At what strain along [0001] under uniaxial stress does the band gap of La2SeO2 (P-3m1) reach 3.415 eV, within 0.006 eV? We answer this with HSE06@PBE calculations in GPAW 26.7.0. All structures were relaxed with PBEsol before these calculations. Only 0, +0.75, +1.5 and +2.25 % can be used as settings for the runs.

Starting at +0.75 %, we obtain 3.459 eV. The value lies above the target, so a second point at 0 % was calculated to fix the direction. It gives 3.500 eV. From the last two runs, a linear estimate gives roughly +1.55 %. The run at +1.5 %, the closest available, yields 3.417 eV. This meets the target: +1.5 % gives 3.417 eV, after three runs in all.